We look for the biaxial strain in the (001) plane that brings the band gap of La2Sn2O7 (Fd-3m) to 2.94 eV, allowing a deviation of 0.01 eV. Each run uses PBEsol in VASP. We are restricted to runs at -4.5, -3, -1.5 and 0 %.

At 0 %, the first calculation gives 2.83 eV. Next comes -3 %, which gives 2.92 eV. It is chosen because the first run, made at the extreme setting, gave a value that was too low, so only settings on the opposite side are left to try.

The last step went the right way but not far enough, so the next run is at -4.5 %, further on. It gives 2.94 eV. The search is therefore complete after three runs, with the result within the tolerance.